## Searching crystals of space group R3m for a chosen density of states near the Fermi level

The aim is to find, among 12 crystals of space group R3m, a crystal with a density of states near the Fermi level of 0.298 states/eV per atom, allowing 0.010 states/eV per atom. Calculations with r2SCAN in VASP are done for one candidate after another. The geometries were taken from an earlier relaxation with rev-vdW-DF2. The known mean atomic mass of each candidate is shown below.

```
candidate   mean atomic mass (u)
GePbAsP                    96.43
Zr2Si3GeC4                 38.74
AgInTe2                   119.47
Si3PbC6                    36.35
Si5GeC4                    26.11
Si2SnC                     46.72
HfSi4Ge2C3                 47.21
GePb5C4                   115.67
SiPbAsP                    85.30
SnGeSiC                    57.86
TaSi4Ge2C3                 47.46
CdSnPbTe4                 135.53
```

The choice of candidates is guided by earlier results for crystals of space group R3m, in which a higher mean atomic mass usually came with a higher density of states near the Fermi level. Starting with AgInTe2, we obtain a density of states near the Fermi level of 0.429 states/eV per atom. This is too high, so a crystal with a lower mean atomic mass is chosen next: SiPbAsP, with a mean atomic mass of 85.30 u. It gives 0.294 states/eV per atom. Since this result falls within the tolerance, this is the crystal that was sought, found after two runs.